**The defect formation energy of aluminium vacancies and the search for a set value**

The search covers 10 aluminium vacancies. Target: a defect formation energy of 1.788 eV, within 0.300 eV. Each run is one PBEsol calculation in VASP for one candidate.

Earlier calculations give the outward shift of the neighbours of each candidate:

```
candidate,crystal structure,defect,mean outward shift of neighbours (Å)
Al2CO,P-6m2,"Al vacancy (next to 3 C and 2 O), cell of 31 atoms",0.1
InAlN2,P3m1,"Al vacancy (site 1 of 3), cell of 35 atoms",0.4
AlN,wurtzite,"Al vacancy, −0.5% biaxial strain in the (0001) plane, cell of 35 atoms",0.2
AlCoNiRu,F-43m,"Al vacancy, cell of 31 atoms",-0.2
TiAl,WC type,"Al vacancy, cell of 35 atoms",0.0
Al4BSbAs4,Imm2,"Al vacancy (site 2 of 4), cell of 29 atoms",-0.4
AlPt,CsCl type,"Al vacancy, cell of 31 atoms",0.1
GaAlN2,P3m1,"Al vacancy, +0.5% biaxial strain in the (0001) plane, cell of 35 atoms",0.2
LaAl3Pd2,P6/mmm,"Al vacancy, cell of 35 atoms",0.0
Hf2Al3,Fdd2,"Al vacancy (11-fold site), cell of 29 atoms",0.0
```

For aluminium vacancies, a larger outward shift of the neighbours mostly means a higher defect formation energy. We use this to choose the next candidate. We start with the Al vacancy in AlCoNiRu. The result is 3.369 eV. Since the result is too high, we choose a crystal with a smaller outward shift of the neighbours. This is the Al vacancy in Al4BSbAs4, at -0.4 Å. Its result is 1.617 eV. So the search ends with this crystal, close enough to 1.788 eV.